The lattice parameter c of La2ZnNiS6 (R-3) depends on the pressure. We look for the pressure that gives 13.823 Å, within 0.020 Å. For this we run PET-OMAD-S calculations in UPET 0.3.1. The runs are limited to 0, 1, 2 and 4 GPa.

The first setting tried is 0 GPa. It yields 14.040 Å. The result so far is too high. We know that pressure usually shortens the lattice parameters. So the next run uses 2 GPa. It gives 13.811 Å. This value is close enough to the target. No further runs are needed.